Problem: find the strain along [111] under uniaxial stress for which the density of PbSe (rock salt) is 7.66 g/cm³, within 0.01 g/cm³. Method: calculations with B3LYP, carried out in VASP. Runs are possible at -3.6, -2.4, -1.2 and 0 % and at no other setting.

The first run, at 0 %, gives 7.62 g/cm³. The value so far is too low. Since stretching a crystal usually lowers its density, the next setting to try is -1.2 %, which gives 7.66 g/cm³. Since this value lies within the tolerance, no further run is needed.